The task is to find the strain along [010] under uniaxial stress at which the volume per atom of TaNb7N8 (Pmm2) reaches 10.883 Å³, within 0.005 Å³. This is determined by calculations with CHGNet 0.3.0 in the chgnet package. Runs are limited to 0, +1.5, +3 and +4.5 %.

A first calculation at 0 % yields 10.849 Å³. The current result is too low. Since stretching a crystal usually gives it more volume, the next run uses +1.5 %, on the side this indicates. It gives 10.886 Å³. The deviation from the target is within the tolerance, which ends the search.